## Finding the pressure that gives Sc2AlGaO6 (P-6m2) a chosen volume per atom

The aim here is to find the pressure that gives Sc2AlGaO6 (P-6m2) a volume per atom of 9.837 Å³, within 0.030 Å³. All runs use LDA, in Quantum ESPRESSO. Values can be obtained at 0, 4, 8, 12 and 16 GPa, but not in between.

At 0 GPa, the first run gives 10.361 Å³.
The next run uses 8 GPa and gives 10.007 Å³. This choice follows from the last result, which was too high, and from the fact that pressure lowers the volume per atom.
A straight line through the last two points crosses the target at about 11.8 GPa. The run at 12 GPa, the nearest setting, gives 9.855 Å³.
This meets the target of 9.837 Å³ within the tolerance. The search is complete.